This search seeks the biaxial strain in the (001) plane for which Ca2Ti2MnO8 (C2/m) has a volume per atom of 12.26 Å³, with a tolerance of 0.02 Å³. Each run is a PET-OMat-S calculation performed in UPET. Within this study, a crystal can be evaluated at -1, 0, +1 and +2 % only.

The initial setting is 0 %. This gives 12.39 Å³. The result up to this point is too high. Given that stretching a crystal usually gives it more volume, the setting -1 % is examined next. It gives 12.27 Å³. The target is reached at -1 %, where the calculated value is 12.27 Å³.